HfSnSeS3 (Cm): choice of biaxial strain in the (001) plane for a target volume per atom

At what biaxial strain in the (001) plane does the volume per atom of HfSnSeS3 (Cm) reach 24.0 Å³, within 0.1 Å³? Calculations with rev-vdW-DF2 in CP2K answer this. No setting other than -2, -1, 0, +1 and +2 % is open for a run.

At 0 %, the first result is 23.6 Å³.

So far the result is too low. Since stretching a crystal usually gives it more volume, the search moves to +2 %. The value there is 24.2 Å³.

A straight line through the last two runs reaches the target at about +1.3 %. The nearest available setting is +1 %. It gives 23.9 Å³.

This is within the tolerance of the target. The search ends.

Each run from the text above appears in the following table. Rows follow the order of the runs.

```
strain (%)  volume per atom (Å³)
0                           23.6
2                           24.2
1                           23.9
```